The task: among 12 crystals of space group P4mm that contain ruthenium, find a crystal with a Young's modulus of 181.5 GPa, within 4.0 GPa. UPET 0.3.1 with PET-OMat-S calculates one candidate after another. Earlier calculations give the formation energy of each candidate, as the following table lists.

| candidate | formation energy (eV/atom) |
|---|---|
| Ru4AsP | -0.1096 |
| Ru4BiP | 0.2461 |
| CoNi2RuSi8 | -0.3782 |
| Ru4GeP | -0.1080 |
| AlCoCuRu | -0.0841 |
| Cd3CoAgRu3 | 0.3415 |
| CoRuSi2 | -0.4344 |
| Ru4SbP | 0.0184 |
| NiRuSi2 | -0.4776 |
| TiAlIrRu | -0.8948 |
| Ti3TaNb4Ru8 | -0.4087 |
| TaInCoRu | -0.2111 |

Earlier results for crystals of space group P4mm that contain ruthenium guide the search. In these crystals, the Young's modulus is mostly lower when the formation energy is higher.

1. For CoRuSi2, the first candidate, the calculated Young's modulus is 199.7 GPa.
2. Too high, so we pick a crystal with a higher formation energy, namely Ti3TaNb4Ru8 at -0.4087 eV/atom. It yields 205.4 GPa.
3. The value for Ti3TaNb4Ru8 moves the wrong way. Clearly the formation energy is not all that counts. Since the value is too high, we choose TaInCoRu, with a higher formation energy of -0.2111 eV/atom. The calculation gives 183.9 GPa.

The crystal thus fulfils the condition, and the search ends after three runs.